Which of 12 crystals that contain copper has a volume per atom of 12.64 Å³, within 0.40 Å³? The volume per atom is calculated with PBE in VASP, one candidate at a time.

Known mean atomic masses of the candidates:

| candidate | mean atomic mass (u) |
|---|---|
| CoCuPt2 (Pmmm) | 128.2 |
| CuAgH2O2 (P-4m2) | 34.2 |
| Al2CuPtRu2 (P4/mmm) | 85.8 |
| Ce4ZnCu2Au (Pmmm) | 118.7 |
| CuSbTe2 (R3m) | 110.1 |
| NiCu5Sn2 (Pmm2) | 76.7 |
| CoCuHg2 (P4/mmm) | 130.9 |
| CuAuSnSb (P3m1) | 125.2 |
| InCuAu2Sn (P3m1) | 138.2 |
| GaCu7 (P2/m) | 64.3 |
| Na2CuW2O8 (P-1) | 46.6 |
| In2Cu3Sn2 (C2/m) | 94.0 |

Among crystals that contain copper, earlier results show a common trend: the higher the mean atomic mass, the larger the volume per atom, in most cases. This trend directs the search. For CuSbTe2, chosen first, the result is 32.59 Å³. Since the value exceeds the target, we turn to a crystal with a lower mean atomic mass, CuAgH2O2 (34.2 u). Its result is 10.37 Å³. Joining the last two results by a straight line gives a mean atomic mass of about 42.0 u for the target. Among those left, Na2CuW2O8 is closest, at 46.6 u, and it gives 12.78 Å³. This matches the target of 12.64 Å³ within the tolerance. The crystal sought has been found.